**Selecting from single layers that contain selenium a crystal of given electron affinity**

The task is to find one of 14 single layers that contain selenium whose electron affinity is 4.94 eV, within 0.07 eV. The electron affinity is obtained from calculations with r2SCAN in VASP, made for a single candidate at a time. For each of the candidates, the band gap has been determined in previous calculations. The values are as follows.

```
candidate      band gap (eV)
ZrHf3SeS7                1.4
Al4GaInTe3Se3            2.2
ZrHf3Se5S3               1.0
VSeS                     0.6
Zr3PtSeS7                1.0
Zr2TeSeS2                0.3
Sc2TeSe2                 0.9
Bi2Sb4TeSe8              0.8
NbReSe4                  1.2
TiPt2TeSe4S              0.2
Ga8Te2Se5S               2.2
Bi2Sb4Te3Se6             1.0
CdBi2Se4                 1.1
Pb8Se5S3                 1.8
```

Earlier results for single layers that contain selenium show that those with a larger band gap mostly have a smaller electron affinity. This guides the choice among the candidates.

1. For the first candidate, Zr2TeSeS2, the electron affinity is found to be 5.31 eV.
2. Being too high, this points towards a larger band gap. The candidate Bi2Sb4TeSe8, with a band gap of 0.8 eV, gives 4.91 eV.

With this value inside the tolerance, the crystal in question has been found.